Worked example: which of the crystals that contain indium has the wanted Sommerfeld coefficient

Exercise: search 15 crystals that contain indium for a Sommerfeld coefficient of 2.190 mJ/(K²·mol of atoms). The tolerance is 0.070 mJ/(K²·mol of atoms). We calculate one candidate at a time with PBEsol+DMFT in w2dynamics. The crystal structures were relaxed beforehand with r2SCAN. The calculations assume a paramagnet at 600 K.

Earlier calculations provide one number per candidate, the maximum instantaneous d-shell moment. The table shows them.

```
candidate              max. instantaneous moment of a d shell (μB)
In2Co (P4/mmm)                                                 1.4
Nb15In (Pm-3m)                                                 1.7
InRu2Pb3 (Fmmm)                                                1.5
InMo (P4/nmm)                                                  1.8
In3Ni2Au (Cmmm)                                                1.0
In6Rh (P4/mmm)                                                 1.1
In3Ni2Ag (Cmmm)                                                1.0
In8CoCuPd2 (I4/mmm)                                            1.4
In3NiPd (P3m1)                                                 1.0
In4CoPd (P4/mmm)                                               1.4
InAuPd (half-Heusler)                                          0.7
InAu4Pd7 (P-43m)                                               0.7
InNiBi (half-Heusler)                                          0.9
HfInIrRu (F-43m)                                               1.4
InNiSn (half-Heusler)                                          0.9
```

Earlier results for crystals that contain indium show a trend. Those with a larger maximum instantaneous d-shell moment mostly have a larger Sommerfeld coefficient. We use this to guide the choice.

A first calculation for InRu2Pb3 yields a Sommerfeld coefficient of 2.554 mJ/(K²·mol of atoms).

The last result lies above the target. We pick In2Co, since its maximum instantaneous d-shell moment of 1.4 μB is smaller. Its result is 2.217 mJ/(K²·mol of atoms).

The result agrees with the target 2.190 mJ/(K²·mol of atoms) within the tolerance. The search ends with this crystal after two runs.